The question here is at which pressure the minimum optical phonon frequency of Al2Cu (I4/mmm) reaches 177.78 cm⁻¹, within 2.00 cm⁻¹. We answer it with calculations using SevenNet-l3i5 in SevenNet 0.13.0. Keep in mind that runs exist for 0, 3, 6 and 9 GPa only.

Starting at 0 GPa, we obtain 147.95 cm⁻¹. With the first run at the edge of the range and its value too low, there is just one direction left. We continue with 3 GPa and obtain 160.27 cm⁻¹.

Drawing a straight line through the last two results, we expect the target at about 7.3 GPa. The run at 6 GPa, the nearest setting we can use, gives 172.01 cm⁻¹. The value moved toward the target, though not far enough. A run further on, at 9 GPa, gives 183.42 cm⁻¹. Neither 6 GPa nor 9 GPa, which are adjacent settings, gives a result within the tolerance, although 177.78 cm⁻¹ falls between their results. Of the two, 9 GPa is closer, with 183.42 cm⁻¹. A linear estimate places the crossing at about 7.5 GPa.